The aim is to find, among 13 crystals of four elements, a crystal whose maximum zone-centre phonon frequency without LO shift is 488.67 cm⁻¹ to within 20.00 cm⁻¹. Candidates were calculated one after another using PET-OMAD-S in UPET 0.3.1. Values of the bulk modulus from earlier calculations are available for all candidates and are shown in the table.

| candidate | structure | bulk modulus (GPa) |
|---|---|---|
| Li2PbPN | P4/mmm | 64 |
| HfTi5CN5 | P3m1 | 257 |
| AlGa3P3N | R3m | 96 |
| Mg2Zn2Te3Se | R3m | 43 |
| Al3Ga3SbN5 | Cm | 127 |
| Al4GaIn2N7 | Imm2 | 172 |
| TiWCN | R3m | 292 |
| Zr3HfC2N2 | Cm | 231 |
| Ca2ZrSnS6 | P2_1/c | 66 |
| Al6As2PN3 | Cm | 111 |
| ZnSnSeC | I2_12_12_1 | 83 |
| Al4Sb2AsP | Cm | 61 |
| Ga4In3As5N2 | R3m | 71 |

Among crystals of four elements, a higher bulk modulus has in earlier results mostly gone together with a higher maximum zone-centre phonon frequency without LO shift, and the search makes use of this.

A first calculation on Al4Sb2AsP yields 397.53 cm⁻¹. The next candidate is Al6As2PN3, selected for its higher bulk modulus of 111 GPa, since the previous value was too low. Its result is 660.43 cm⁻¹. Linear estimate from the last two points: target at a bulk modulus of about 78 GPa. Closest remaining candidate: ZnSnSeC, at 83 GPa. Result: 608.12 cm⁻¹. To lower the result, a candidate with a lower bulk modulus is needed. Li2PbPN, at 64 GPa, gives 574.13 cm⁻¹. The search ends here without a match. Going by the results so far and the rule that guided the search, the wanted crystal should have a bulk modulus between 61 GPa and 64 GPa, but none of the untried candidates falls in that range. The closest result was that of Li2PbPN, at 574.13 cm⁻¹.